To find the pressure that brings the volume per atom of CdSiN2 (R3m) to 12.23 Å³ (within 0.06 Å³), a series of PBE calculations was run in VASP. Only the following settings can be checked: 0, 4, 8 and 16 GPa.

At 0 GPa, the starting point, the result is 12.55 Å³. The value so far is too high. Since pressure lowers the volume per atom, the next run moves to 4 GPa, which gives 12.20 Å³. That is within tolerance of the target, so the search stops here. For reference, interpolation gives about 3.66 GPa as the setting for exactly 12.23 Å³.